### Search among crystals that contain tin for a target density

Starting from 9 crystals that contain tin, candidates were calculated one by one with MACE-MPA-0 in MACE 0.3.16 to find one with a density of 7.7 g/cm³, within 0.3 g/cm³.

The mean atomic mass was available for all candidates before the search and is shown in the following table.

| candidate | mean atomic mass (u) |
|---|---|
| Ag3Pd3Sn2 (R3m) | 110.04 |
| Ru2SiSn (P2_1) | 87.23 |
| Si7SnC8 (R3m) | 25.71 |
| Au2PdSn2Sb (P-4m2) | 143.26 |
| SnSiO4 (I-4) | 35.13 |
| CoCu2Pd3Sn6 (P-3m1) | 101.46 |
| TiSnPb2O6 (Pm) | 67.70 |
| Sn4TeSe2S5 (Cm) | 76.72 |
| Au3Pd3Sn2 (R-3m) | 143.45 |

Earlier results for crystals that contain tin showed that those with a higher mean atomic mass mostly had a higher density. This guided the choice of candidates.

The first calculation, for Ru2SiSn, gave a density of 9.4 g/cm³. Being too high, this pointed to a crystal with a lower mean atomic mass. The choice was TiSnPb2O6, with 67.70 u, and it gave 8.2 g/cm³. The value exceeded the target, so the search moved to a lower mean atomic mass, taking SnSiO4 (35.13 u). It gave 3.1 g/cm³. The search closed without a result. From the values obtained and the rule that guided the choice of candidates, the mean atomic mass sought lay between 35.13 u and 67.70 u. Of the candidates still untried, none fell between these limits. Among the crystals computed, TiSnPb2O6 was closest, at 8.2 g/cm³.